### A search through crystals of space group P6_3/mmc for a wanted Debye temperature

The question in this part is which of 12 crystals of space group P6_3/mmc has a Debye temperature of 358 K, within 20 K, where the Debye temperature is calculated for one candidate at a time with LDA in CP2K.

For each candidate, the mean atomic mass is already known, as shown in the table below.

\begin{tabular}{lr}
\hline
candidate & mean atomic mass (u) \\
\hline
KHgSb & 120.5 \\
Sn & 118.7 \\
CsHgSb & 151.8 \\
Ag & 107.9 \\
AlInS3 & 47.6 \\
C & 12.0 \\
InTlS2 & 95.8 \\
Si & 28.1 \\
Ge & 72.6 \\
ScN & 29.5 \\
Ni2Sn & 78.7 \\
TlBiS2 & 119.4 \\
\hline
\end{tabular}

Among crystals of space group P6_3/mmc, previous results suggest that when the mean atomic mass is higher, the Debye temperature is mostly lower, so this relation was used to select candidates.

1. The search begins with CsHgSb, for which the calculation gives 145 K.
2. The result is too low, which points to a lower mean atomic mass. The next candidate is therefore KHgSb, with a mean atomic mass of 120.5 u, and it gives 170 K.
3. As this is too low, a crystal with a lower mean atomic mass was needed, so Ag (mean atomic mass of 107.9 u) came next and gave 245 K.
4. The last two results give a straight line that reaches the target at a mean atomic mass of roughly 88.9 u, and InTlS2, whose mean atomic mass of 95.8 u is nearest among those left, gives 232 K.
5. Against the rule of thumb, InTlS2 moved the result further from the target, which shows that the mean atomic mass alone does not decide the outcome, and the search goes on. Because the last result is too low, Ni2Sn was taken next, as its mean atomic mass of 78.7 u is lower, and the calculation gives 297 K.
6. A linear estimate from the last two results places the target near a mean atomic mass of 62.7 u. Among the candidates left, Ge is closest at 72.6 u, and its result is 367 K.

That is within the tolerance, which identifies this crystal as the one being searched for.